Screening crystals of space group Pmmm that contain platinum by volume per atom

Candidates from a set of 10 crystals of space group Pmmm that contain platinum are calculated one at a time with PBE in VASP 6.6.1, until one shows a volume per atom of 13.96 Å³ within 0.10 Å³. For every candidate, the mean atomic mass is already known and appears in the following table.

| candidate | mean atomic mass (u) |
|---|---|
| TaCuAgPt | 136.86 |
| MnFeCo2Ni2Pt2 | 92.02 |
| Ni3Pt | 92.79 |
| Fe3Ni3Pt2 | 91.72 |
| MnFeNiPt | 91.14 |
| FePt3 | 160.27 |
| NiCuAgPt | 106.30 |
| MnFeNi5Pt | 74.92 |
| Cu3Pt | 96.43 |
| Pd5Pt | 121.20 |

Among crystals of space group Pmmm that contain platinum, a higher mean atomic mass mostly goes with a larger volume per atom in earlier results. We use this trend to choose the next candidate.

1. The search begins with MnFeCo2Ni2Pt2, which yields 12.60 Å³.
2. This is too low, so we turn to a crystal with a higher mean atomic mass: Pd5Pt, with 121.20 u, gives 15.32 Å³.
3. The straight line through the last two results meets the target at a mean atomic mass of about 106.61 u, so NiCuAgPt, with 106.30 u, comes next. It gives 13.98 Å³.

The result identifies this crystal as the one sought.